This entry determines, by calculations with TASK in VASP, the biaxial strain in the (001) plane that brings the refractive index at 193 nm of Mg3BN3 (P4/mmm) to 2.233 within 0.004. The crystal structures had previously been relaxed with HSE06. Only the settings -2, -1, 0, +1 and +2 % may be used for the runs.

The search begins at +1 %, which gives 2.224. The result lies below the target. To learn which way to go, a second calculation is made at 0 %, giving 2.205. The change moved away from the target, and +2 %, in the opposite direction, is tried next, giving 2.244. The target of 2.233 lies between the results for +1 % and +2 %, which are neighbouring settings, but neither falls within the tolerance. The closer of the two is +1 %, at 2.224. A linear interpolation between them reaches the target at about +1.4 %.